The question addressed here is which biaxial strain in the (0001) plane yields a volume per atom of 12.070 Å³ for MgZnO2 (P3m1), within 0.030 Å³. It is answered by PET-MAD-S 1.6 calculations in UPET. The settings accessible to the calculations are restricted to -1.5, 0, +1.5 and +3 %.

The search is started at 0 %, which yields 11.830 Å³.
Because stretching a crystal usually gives it more volume, and the current value is too low, the search was moved to +1.5 %. There, 12.070 Å³ was obtained.
This is within the tolerance of the target, 12.070 Å³, and the search was ended after two runs.